**Searching crystals of space group P-4m2 that contain tin for a target transverse speed of sound**

Among 8 crystals of space group P-4m2 that contain tin, which one has a transverse speed of sound of 1.7 km/s, to within 0.1 km/s? Each candidate is calculated in turn with PET-OMat-S, using UPET 0.3.1. Each candidate is listed below together with its mean atomic mass, which is known in advance.

| candidate | mean atomic mass (u) |
|---|---|
| Mg2Cu2SnSb | 69.36 |
| ZrSnS4 | 56.36 |
| Co2CuAg3Sn2 | 92.81 |
| Si2GeSn | 61.88 |
| ZnSnN2 | 53.03 |
| TiSnS4 | 49.14 |
| HfSnS4 | 70.91 |
| Si3Sn | 50.74 |

Previous work on crystals of space group P-4m2 that contain tin shows that a higher mean atomic mass mostly comes with a lower transverse speed of sound, which gives us a sensible order in which to try the candidates.

We start with TiSnS4. Its transverse speed of sound is calculated to be 2.6 km/s. The result is above the target, so we move to a crystal with a higher mean atomic mass. We choose HfSnS4 (70.91 u), which gives 2.3 km/s. The value lies above the target, and the next choice is therefore Co2CuAg3Sn2, with a higher mean atomic mass of 92.81 u. Its result is 1.6 km/s. This crystal meets the requirement, so no further candidates need to be checked.